We want to find, among 14 crystals that contain selenium, a crystal with a maximum zone-centre phonon frequency without LO shift of 180.81 cm⁻¹, allowing 8.00 cm⁻¹ either way. The maximum zone-centre phonon frequency without LO shift is calculated for one candidate after another with MACE-MPA-0 in MACE. Before we start, it helps to look at the mean nearest-neighbour distance of each candidate, which is known from earlier calculations.

\begin{tabular}{lr}
\hline
candidate & mean nearest-neighbour distance (Å) \\
\hline
Cd4Te2SeS (Pm) & 2.6843 \\
Ge7TeSe6 (C2/m) & 2.8265 \\
Zn2SeO (P-4m2) & 2.2028 \\
ZrHf3Se8 (Immm) & 2.6283 \\
VCrSe4 (Imma) & 2.5047 \\
In3AgP2Se2 (P-4m2) & 2.6110 \\
Na3SeS2 (P4/mmm) & 2.9356 \\
LaNbSe4 (C2/c) & 2.6089 \\
CaCuSe2 (P4/mmm) & 2.6192 \\
TaNb3Se8 (Cmmm) & 2.5544 \\
Zn5SeS4 (R3m) & 2.3670 \\
Ba2H3Se6N (P-62m) & 1.9394 \\
Ca4Te3Se (P-4m2) & 2.9924 \\
Mn2PbTe2Se (Imm2) & 2.7255 \\
\hline
\end{tabular}

Earlier results for crystals that contain selenium show that those with a larger mean nearest-neighbour distance mostly have a lower maximum zone-centre phonon frequency without LO shift. We can use this to guide our choice.

The first candidate is TaNb3Se8, and its maximum zone-centre phonon frequency without LO shift comes out as 226.09 cm⁻¹. We are above the target, so we go to LaNbSe4, whose mean nearest-neighbour distance of 2.6089 Å is larger. This gives 222.59 cm⁻¹. The result is above the target. Following the rule of thumb, we move to a larger mean nearest-neighbour distance and choose ZrHf3Se8 (2.6283 Å), which gives 209.06 cm⁻¹. Too high. The next candidate should have a larger mean nearest-neighbour distance, so we take Cd4Te2SeS, at 2.6843 Å, and get 235.05 cm⁻¹. With Cd4Te2SeS, the search moved away from the target despite the rule of thumb. The mean nearest-neighbour distance does not decide everything, and we continue. To bring the value down toward the target, we try Mn2PbTe2Se, with a larger mean nearest-neighbour distance of 2.7255 Å. The result is 186.85 cm⁻¹. We are now close enough to the target of 180.81 cm⁻¹, and this crystal is the one we wanted.